At which biaxial strain in the (0001) plane does the band gap of ScGaO3 (R32) reach 5.2 eV, within 0.1 eV? Calculations with B3LYP+D3(BJ) in the unnamed plane-wave code answer this. The structures used here come from an earlier relaxation with PBE. Runs can only be done at -2.4, -1.2, 0, +1.2 and +2.4 %. Nothing in between is available.

The search begins at 0 %, with a result of 5.7 eV. The value is above the target. To find the direction, a second run is made at -1.2 %, giving 5.9 eV. Joining the last two results by a straight line gives about +3.0 % for the target. At +2.4 %, the nearest setting, the result is 5.2 eV. The target of 5.2 eV is met within the tolerance, and the search finishes after three runs.